The target is a volume per atom of 12.31 Å³ for BaTiO3 (Amm2), to within 0.01 Å³. Runs with LDA in SIESTA at different values of the strain along [001] under uniaxial stress are used to locate it. We were able to run the calculations at -1.5, -0.75, 0, +0.75 and +1.5 %, and at no other settings.

We begin at -0.75 %, which yields 12.27 Å³. With the value too low, the choice of the next setting follows from the fact that stretching a crystal usually gives it more volume. Accordingly, +0.75 % is tried next, and it yields 12.40 Å³. Drawing a straight line through the two most recent points gives roughly -0.29 % for the target. The closest setting we can use is 0 %, and it yields 12.34 Å³. No available setting meets the tolerance. The neighbouring settings -0.75 % and 0 % give results on either side of the target of 12.31 Å³, but neither is close enough. The closer of the two is 0 %, at 12.34 Å³. A straight line between the two results reaches the target at about -0.32 %.